# Tuning the band gap of Zn4SiSn3P8 (C2) by biaxial strain in the (001) plane

At which biaxial strain in the (001) plane does the band gap of Zn4SiSn3P8 (C2) reach 1.06 eV, within 0.02 eV? This was determined by PBEsol+D3(BJ) calculations in SIESTA 5.4.2. Structural relaxation was carried out beforehand with HSE06, and the resulting structures were used without further change. Results can be obtained at -1.2, 0, +1.2 and +2.4 %, but not at intermediate or further settings.

The first run, at 0 %, gives 1.19 eV. The value is too high. To establish which way to move, a further run is made at +2.4 %, with the result 0.88 eV. A straight line through the last two runs reaches the target at about +1.0 %. The nearest available setting, +1.2 %, gives 1.05 eV. The tolerance is satisfied with this run, which concludes the search after three runs.